# Finding the biaxial strain in the (11-20) plane that gives Si4SnC5 (R3m) a chosen band gap

The question here is at which biaxial strain in the (11-20) plane the band gap of Si4SnC5 (R3m) comes within 0.010 eV of 0.486 eV. I answered it with PBEsol calculations in VASP. Only the settings 0, +1.2, +2.4 and +3.6 % are open to calculation here.

A first calculation at 0 % gives 0.681 eV. The first run was at an extreme setting and gave a value that was too high. Only settings on one side of it remain, so I continued with +1.2 %, which gives 0.579 eV. A straight line through the last two runs reaches the target at about +2.3 %. The nearest setting available is +2.4 %, which gives 0.486 eV. With this result the search is finished, after three runs in total.